**Finding the biaxial strain in the (0001) plane that gives SiO2 (P3_221) the wanted minimum direct gap**

Question: which biaxial strain in the (0001) plane brings the minimum direct gap of SiO2 (P3_221) to 7.042 eV, within 0.009 eV? We use SCAN calculations in VASP to find out. Structure relaxation was a separate step. It used another method, LDA. The available settings are -1.6, -0.8, 0, +0.8 and +1.6 %. No other values can be used.

At 0 %, the first run gives 7.009 eV.

Too low. With only one run, the direction is unknown. So we try +0.8 % next and get 6.957 eV.

A straight line through the last two points crosses the target near -0.51 %. The closest setting we can run is -0.8 %. It gives 7.045 eV.

That meets the target of 7.042 eV. No more runs are needed.